Sought is the strain along [11-20] under uniaxial stress that brings the minimum direct gap of Li2ZrN2 (P-3m1) to 4.08 eV, to within 0.01 eV, as calculated with GLLB-SC in GPAW 26.7.0. All structures come from an earlier relaxation with PBEsol, a different method. Only the following settings are available: -1.5, 0, +1.5 and +3 %.

At +1.5 %, the first run gives 4.10 eV. Since the value is too high and a single run gives no direction, a second run follows at +3 %, with 4.13 eV. The straight line through the last two points meets the target near +0.5 %. Next, then, is 0 %, with 4.07 eV. Since this lies within the tolerance of the target value, no further runs are needed.